For AlWS4 (Cmmm), we look for the share of S replaced by Se at which the formation energy comes to −0.536 eV/atom, within 0.020 eV/atom. Each run is a calculation with PBEsol in the unnamed plane-wave code. Calculations are available only at the following settings: 0, 25, 50, 75 and 100 %.

Our starting point is 75 %, which gives −0.402 eV/atom.

Too high, then. One result alone does not show the direction, so the next run is at 25 %. The result is −0.526 eV/atom. This lies close enough to the target, and we stop here.